The share of Sn replaced by Ge at which Si5Sn3 (Cm) has the wanted volume per atom

The question is which share of Sn replaced by Ge gives Si5Sn3 (Cm) a volume per atom of 22.1 Å³, to within 0.2 Å³. I answered it with AM05 calculations in SIESTA. Runs are only available at 0, 33.3, 66.7, 83.3 and 100 %.

First run at 33.3 %, result 24.0 Å³. Too high, but one run can't show which way to move. A second run at 66.7 %: 22.6 Å³. A linear estimate from the last two runs points to about 79 %, so I ran the nearest setting, 83.3 %: 22.0 Å³. That meets the target of 22.1 Å³ within the tolerance, so no further runs are needed.